## A crystal with a chosen band gap from among crystals that contain gallium

Which of 14 crystals that contain gallium has a band gap of 3.4 eV, within 0.1 eV? We calculate the band gap one candidate at a time with r2SCAN in VASP. All structures had been relaxed with PBEsol before these calculations.

The mean atomic mass is already known for each candidate and is listed below.

<table>
<tr><th>candidate</th><th>mean atomic mass (u)</th></tr>
<tr><td>Al2GaIn3Sb6 (P-4m2)</td><td>99.89</td></tr>
<tr><td>GaAlP2 (Pm)</td><td>39.66</td></tr>
<tr><td>Al3GaAsP3 (Amm2)</td><td>39.81</td></tr>
<tr><td>AlGaB2Sb4 (Pmm2)</td><td>75.67</td></tr>
<tr><td>Ga2InBiO6 (P-3m1)</td><td>55.92</td></tr>
<tr><td>Al2GaInN4 (P4/mmm)</td><td>36.82</td></tr>
<tr><td>Ga2In2GeTe5 (R3m)</td><td>107.97</td></tr>
<tr><td>ErScGaAu (F-43m)</td><td>119.73</td></tr>
<tr><td>AlGaIn2As4 (P-42m)</td><td>78.25</td></tr>
<tr><td>Al2GaIn2N5 (Imm2)</td><td>42.34</td></tr>
<tr><td>Ga2AsN (R3m)</td><td>57.09</td></tr>
<tr><td>Ga2O3 (C2/m)</td><td>37.49</td></tr>
<tr><td>GaCo2NiN (P4/mmm)</td><td>52.06</td></tr>
<tr><td>Mg2Ga3InO8 (R-3m)</td><td>35.76</td></tr>
</table>

Among crystals that contain gallium, a higher mean atomic mass has mostly gone with a smaller band gap in earlier results. We use this to pick candidates.

We start with GaAlP2, which gives 1.9 eV.

The result is below the target. Next is Mg2Ga3InO8, with a lower mean atomic mass of 35.76 u, giving 3.4 eV.

With this result the crystal meets the target of 3.4 eV, and we stop after two runs.